Locating a chosen elastic constant C33 among crystals that contain zirconium

This search looks for an elastic constant C33 of 484 GPa, within 20 GPa, among 12 crystals that contain zirconium. Each candidate is calculated in turn with PET-OMAD-S in UPET.

For each candidate, the formation energy is known from previous calculations. These values are shown below.

```
candidate  structure  formation energy (eV/atom)
ZrSn3Se8        R-3m                     -0.5537
ZrTaNb2N4      P-6m2                     -1.4761
Zr3WN4         P-6m2                     -1.4981
Zr4Bi4C       I4/mmm                      0.2220
Zr2HfN3       I4/mmm                     -1.9664
ZrTaV2Ge2       P4mm                     -0.5860
ZrZnAgC2       I-4m2                      0.5191
ZrSiGe4N8        R3m                     -0.4581
Zr2HfNbN4      P-6m2                     -1.7816
Na2ZrWS4       P-6m2                     -1.1113
Zr3PC            R3c                     -0.8977
ZrSnS4           I-4                     -0.7287
```

Among crystals that contain zirconium, those with a higher formation energy mostly have a lower elastic constant C33, according to earlier results. The search uses this trend. We compute Zr4Bi4C first and obtain 119 GPa. This falls short of the target. The next candidate has a lower formation energy. We choose ZrTaNb2N4, with -1.4761 eV/atom, which yields 491 GPa. The target, 484 GPa, is thus met by this crystal. In total the search took two runs.